Share of As replaced by P and the density of LaPd2As2 (I4/mmm): locating a target value

Exercise: at which share of As replaced by P does the density of LaPd2As2 (I4/mmm) reach 7.994 g/cm³, within 0.040 g/cm³? We answer this with calculations using r2SCAN in VASP. The allowed settings are 0, 25, 50, 75 and 100 %. We cannot run a calculation at any other setting.

We start at 0 %. The result is 8.504 g/cm³. Since the first run sits at the end of the range and gives a value that is too high, only one direction is open. We try 25 %. This gives 8.326 g/cm³.

A linear estimate from the last two runs gives about 72 %. The nearest available setting is 75 %. There we get 7.974 g/cm³. This is within the tolerance, so the search ends.